Screening of crystals of space group P2/m by formation energy

To find a formation energy of -0.591 eV/atom within 0.020 eV/atom among 8 crystals of space group P2/m, the candidates are calculated one by one with PBE+D3(BJ) in VASP. The candidates and their known mean atomic mass are listed in the table below.

\begin{tabular}{lr}
\hline
candidate & mean atomic mass (u) \\
\hline
GaAsSe2S2 & 61.1 \\
TiMoS4 & 45.3 \\
TiPtTe4 & 125.6 \\
VAlS4 & 34.4 \\
Zr2TiSnTe8 & 114.2 \\
Zr3VS8 & 48.4 \\
TiPtSe4 & 93.1 \\
TiPtS4 & 61.9 \\
\hline
\end{tabular}

Earlier results for crystals of space group P2/m show that those with a higher mean atomic mass mostly have a higher formation energy. This guides the choice of candidates.

For TiPtSe4, the first candidate, the calculation gives -0.655 eV/atom. To raise the value, the next candidate is Zr2TiSnTe8, with a higher mean atomic mass of 114.2 u. Its result is -0.605 eV/atom. With this result the search for a crystal matching -0.591 eV/atom is complete.